To find which of 15 crystals of three elements has an effective hole mass of 0.944 mₑ within 0.080 mₑ, candidates are calculated one at a time with HSE06 in the unnamed code.

Earlier calculations provide the band gap for all candidates, shown in the table.

| candidate | band gap (eV) |
|---|---|
| YTaO4 (P2/c) | 5.76 |
| Mg3CdSe4 (P-43m) | 2.97 |
| MgSiSb2 (I-42d) | 1.48 |
| CaHfN2 (I4_1/amd) | 1.08 |
| Mg3BeC2 (Pn-3m) | 1.39 |
| MgHgTe2 (I-42d) | 1.58 |
| CaGeO3 (cubic perovskite) | 2.81 |
| LiScO2 (R-3m) | 5.34 |
| MgNb2O6 (C2/m) | 5.61 |
| ZrZnN2 (P3m1) | 3.24 |
| Al5Sb3P2 (R3m) | 1.04 |
| Sr4CaO5 (I4/m) | 4.88 |
| MgHfN2 (P3m1) | 3.48 |
| Na3VTe4 (P-43m) | 2.00 |
| Al2In3P5 (R3m) | 1.94 |

The choice is guided by a trend seen in earlier results for crystals of three elements: those with a larger band gap mostly show a larger effective hole mass.

For the first candidate, MgHfN2, the result is 0.504 mₑ. The result is below the target. The next candidate, Sr4CaO5, has a larger band gap of 4.88 eV and gives 0.867 mₑ. With this result the target is met, and the search among the crystals is complete.